This search looked for a crystal among 12 crystals that contain tungsten whose formation energy was −2.232 eV/atom to within 0.090 eV/atom. Each candidate was calculated separately with SCAN in VASP 6.6.1. Values of mean atomic mass, available in advance for all candidates, are listed here.

```
candidate,mean atomic mass (u)
HfTi2W3N6 (P3m1),75.8
NiW3 (Cu3Au type),152.6
Zr2W3N5 (P-6m2),80.4
Sr2NiWO6 (Fm-3m),51.4
WMoO6 (Cmm2),47.0
V2W2Si5Ge3 (Pm),69.0
WMo7 (Im-3m),106.9
W2MoSi4Ge2 (Fmm2),80.1
SrNiWPbO6 (F-43m),63.3
Ru2WMo (P4/mmm),120.5
TaVWC2 (R3m),88.0
Ta4W5 (P-3m1),182.6
```

The choice was guided by earlier results for crystals that contain tungsten: in most of them, a higher mean atomic mass came with a higher formation energy.

W2MoSi4Ge2 was calculated first and gave −0.213 eV/atom. To bring the value down toward the target, Sr2NiWO6 was taken next for its lower mean atomic mass of 51.4 u. The result was −2.685 eV/atom. The last two results, joined by a straight line, suggested a mean atomic mass of about 56.7 u. The next run was therefore for SrNiWPbO6, at 63.3 u, and gave −2.214 eV/atom. This crystal met the tolerance, and the search ended with it. In total, three runs were made.